Calculations with PBE in GPAW 26.7.0, done for one candidate at a time, are used to find which of 13 films with (110) faces has an electron affinity of 5.07 eV, within 0.20 eV.

Listed below is the band gap for each candidate, as found in earlier calculations.

| candidate | crystal structure | film | band gap (eV) |
|---|---|---|---|
| CdO(110) | zinc blende | 9.1 Å | 0.55 |
| GeSe2(110) | I-42d | 15.0 Å | 1.41 |
| ZrSnSe4(110) | Imma | 8.2 Å | 0.40 |
| BAs(110) | zinc blende | 8.5 Å | 0.47 |
| SiGe(110) | Imm2 | 10.3 Å, H-capped | 0.75 |
| LiCl(110) | rock salt | 20.0 Å | 5.17 |
| In2Se3(110) | Imm2 | 7.7 Å | 1.49 |
| Mg2SO(110) | P4/mmm | 19.4 Å | 3.01 |
| SiC(110) | zinc blende | 20.1 Å, H-capped | 1.54 |
| K2SiHF5(110) | – | 12 Å, H at the surface | 4.74 |
| SiGeO4(110) | C222_1 | 10.1 Å | 3.84 |
| K2SiF6(110) | Fm-3m | 5.8 Å | 6.66 |
| HfPtSe2S2(110) | Imm2 | 15.8 Å | 0.27 |

Guiding the choice is a trend seen in earlier results for films with (110) faces: a larger band gap mostly goes with a smaller electron affinity.

First comes LiCl(110), whose electron affinity comes out as 1.58 eV. Too low. Moving to a smaller band gap, the next choice is HfPtSe2S2(110) (0.27 eV), which yields 5.33 eV. Next is CdO(110), with a band gap of 0.55 eV, closest among the remaining candidates to the estimate of 0.61 eV from a straight line through the last two results. It gives 5.09 eV. This is the crystal that was looked for, and the search ends here.